Search over the pressure for a specified volume per atom in Zr (hcp)

For Zr (hcp), we look for the pressure giving a volume per atom of 22.39 Å³, accepting results within 0.06 Å³. The calculations use optB86b-vdW in VASP. Runs are possible at 0, 2, 4 and 6 GPa and at no other setting.

Starting at 0 GPa gives a value of 22.84 Å³.

At this point the result is too high. It is known that pressure lowers the volume per atom, so the search moves to 4 GPa, obtaining 21.97 Å³.

The last two runs, joined by a straight line, point to about 2.1 GPa. Running at the nearest available setting, 2 GPa, gives 22.39 Å³.

The result is close enough to 22.39 Å³, and the search stops here after three runs.